Task: among 13 crystals of space group P-4m2, find one with a band gap of 0.49 eV, within 0.07 eV. Each candidate is calculated in turn with PBE in Elk 10.4.9. The crystal structures were relaxed beforehand with a different method, PBEsol. Known values of the mean atomic mass for all candidates:

\begin{tabular}{lr}
\hline
candidate & mean atomic mass (u) \\
\hline
Al2SbP & 51.67 \\
LuTaSe4 & 111.97 \\
Al4AsP3 & 34.47 \\
SiSnC2 & 42.70 \\
InAlSb2 & 96.33 \\
Cd2TeSe & 107.85 \\
CdZnS2 & 60.48 \\
Ga3InP4 & 55.99 \\
Zn2SeS & 60.45 \\
GeSn2C & 80.52 \\
YNbO4 & 40.97 \\
In2SbAs & 106.58 \\
MgCdTe2 & 97.98 \\
\hline
\end{tabular}

Among crystals of space group P-4m2, earlier results link mean atomic mass and band gap. A higher mean atomic mass mostly means a smaller band gap. We pick candidates on that basis.

The first candidate is LuTaSe4. Its band gap comes out as 0.00 eV. The result is below the target. We pick a crystal with a lower mean atomic mass. This is InAlSb2, at 96.33 u. It gives 0.54 eV. The result meets 0.49 eV. This is the crystal we sought, found after two runs.